## Finding the pressure that gives GaBSbP (P3m1) a chosen minimum direct gap

Sought: the pressure at which GaBSbP (P3m1) has a minimum direct gap of 1.161 eV, within 0.009 eV. Calculations with r2SCAN in VASP. Runs are possible only at 0, 1.5, 3 and 6 GPa.

The first run, at 0 GPa, gives 1.108 eV.

Since the first run, at an extreme setting, fell short, the remaining candidates all lie on one side. 3 GPa gives 1.203 eV.

A straight line through the last two runs reaches the target at about 1.7 GPa. The nearest available setting, 1.5 GPa, gives 1.160 eV.

That matches 1.161 eV within tolerance, and the search stops here, after three runs.